### Finding the biaxial strain in the (0001) plane that gives NbSi6C7 (R3m) a chosen mean nearest-neighbour distance

Sought: the biaxial strain in the (0001) plane at which NbSi6C7 (R3m) has a mean nearest-neighbour distance of 1.893 Å, within 0.001 Å. Calculations with r2SCAN in the unnamed plane-wave code. The available settings are limited to -1, 0, +1 and +2 %.

Starting at 0 %, the result is 1.904 Å. -1 % comes next, because the value is too high and stretching a crystal usually moves its atoms apart. It yields 1.893 Å. That matches 1.893 Å within tolerance, and the search stops here, after two runs.